Searching crystals that contain tantalum for a target formation energy

Among 14 crystals that contain tantalum, we look for one with a formation energy of -2.5268 eV/atom within 0.1000 eV/atom, calculating the formation energy with r2SCAN in VASP 6.6.1 for one candidate at a time.

We start from the known mean atomic mass of the candidates, listed below.

| candidate | structure | mean atomic mass (u) |
|---|---|---|
| Ta3Cu | Cu3Au type | 151.6 |
| Ta2WMoP4 | Pmm2 | 95.7 |
| TaW2Mo | C2/m | 161.1 |
| Ta2O5 | Pbam | 63.1 |
| TiTaC2 | P-6m2 | 63.2 |
| TiTaV2Si4 | Pmm2 | 55.4 |
| TaInO4 | Cmc2_1 | 60.0 |
| Ti3TaSi4Ge4 | C2 | 60.6 |
| Ba3Ta2SnO9 | P6_3/mmc | 69.1 |
| Ta4Nb2N3 | Cm | 105.7 |
| TiTaNbVO8 | Pm | 41.7 |
| Ta3NbO5 | Cm | 79.5 |
| TaNb2SbO10 | Pm | 46.3 |
| Ta2W3CN4 | P-6m2 | 98.1 |

For crystals that contain tantalum, earlier results link a higher mean atomic mass to a mostly higher formation energy, and the search relies on this link.

1. Our first calculation, for TiTaC2, gives a formation energy of -0.1849 eV/atom.
2. This is too high, so we turn to a crystal with a lower mean atomic mass: TiTaNbVO8, with 41.7 u, which gives -3.0212 eV/atom.
3. The last two results, joined by a straight line, point to a mean atomic mass of about 45.4 u. Among the candidates left, TaNb2SbO10 with 46.3 u is nearest, and its result is -2.5987 eV/atom.

With this value within the tolerance, the search has found its crystal after three runs.